Search among crystals of space group C2/m for a prescribed band gap

Among 9 crystals of space group C2/m, a crystal with a band gap of 1.33 eV, within 0.10 eV, was sought. The band gap was calculated for one candidate at a time with WC in Quantum ESPRESSO 7.5. The calculations used crystal structures that had been relaxed with PBE.

For all candidates, the mean atomic mass is already known and is given in the following table.

| candidate | mean atomic mass (u) |
|---|---|
| V4Ag2O11 | 35.03 |
| Ta4NbVC4 | 91.57 |
| ZrWSi4 | 64.57 |
| Al2O3 | 20.39 |
| MgV2O6 | 24.69 |
| Zr3Hf2Se10 | 94.69 |
| KHf2BiO6 | 70.11 |
| HfTa4NbC4 | 104.32 |
| ZrNb2N3 | 53.18 |

The choice of candidates relied on earlier results for crystals of space group C2/m, in which the band gap is mostly smaller where the mean atomic mass is higher.

The calculation for V4Ag2O11, taken first, yields 0.67 eV. The result is too low. The next candidate, Al2O3, has a lower mean atomic mass (20.39 u) and gives 4.31 eV. Connecting the last two results by a straight line gives a mean atomic mass of about 32.38 u for the target. The next candidate, MgV2O6 (24.69 u), gives 2.41 eV. The search ended without a match. From the results obtained and the selection rule, the target crystal is expected to have a mean atomic mass between 24.69 u and 35.03 u, but none of the untried candidates falls in this interval. The closest value was obtained for V4Ag2O11, at 0.67 eV.